Finding the strain along [110] under uniaxial stress that gives ZnCu2SiTe4 (I-42m) a chosen mean nearest-neighbour distance

This search uses r2SCAN in VASP 6.6.1 to find the strain along [110] under uniaxial stress at which ZnCu2SiTe4 (I-42m) reaches a mean nearest-neighbour distance of 2.5733 Å within 0.0007 Å. Keep in mind that the search is limited to the settings -3, -1.5, 0, +1.5 and +3 %, because runs can only be carried out at these.

To start, we try 0 %, which gives 2.5702 Å. The result so far is too low. Since stretching a crystal usually moves its atoms apart, the next setting should lie on the side that corrects this, so we ran +3 %, which gave 2.5755 Å. A straight line through the last two runs reaches the target at about +1.8 %. The nearest available setting is +1.5 %, which gives 2.5737 Å. This meets the target within the tolerance, and the search stops here. All together, three runs were made.

All runs mentioned so far appear below, listed in the order they were made.

| strain (%) | mean nearest-neighbour distance (Å) |
|---|---|
| 0 | 2.5702 |
| 3 | 2.5755 |
| 1.5 | 2.5737 |